Task: find the strain along [001] under uniaxial stress at which NiGe (Pnma) has a volume per atom of 13.19 Å³ (tolerance 0.01 Å³). Method: r2SCAN, in the unnamed code. Given: calculations can be carried out at -2, -1, 0, +1 and +2 % and at no intermediate or further setting.

Run 1 (0 %): 13.29 Å³. It is known that stretching a crystal usually gives it more volume. With the value too high, the search moves to −2 %, which gives 13.19 Å³. That meets the target of 13.19 Å³ within the tolerance, so no further run is needed.